The question here is at which biaxial strain in the (11-20) plane the mean nearest-neighbour distance of Mg2PBr (R3m) reaches 2.492 Å, within 0.001 Å. I answer it with calculations using PBE in VASP. The setup allows runs at -3, -2, -1 and 0 %, with no settings in between or beyond these.

I start at 0 %, which gives 2.508 Å. So far the result is too high. It is known that stretching a crystal usually moves its atoms apart. That points to −2 % as the next setting, and it gives 2.492 Å. The target of 2.492 Å is now met within the tolerance, so the search ends after two runs.